At which biaxial strain in the (001) plane does the band gap of Mg4SiSnO8 (F-43m) reach 5.349 eV, within 0.020 eV? We answer this with PBE0@PBE calculations in GPAW. The crystal structures were relaxed beforehand with PBE. We can only run the calculation at -1.5, 0, +1.5 and +3 %. No other settings are available.

We begin with 0 % and obtain 5.485 eV. We are above the target. To find the direction, we also run at +3 %. This gives 5.213 eV.

The linear estimate from the last two runs is about +1.5 %. The closest setting we can use is +1.5 %. There the result is 5.359 eV. The result lies within the tolerance of the target value. We stop.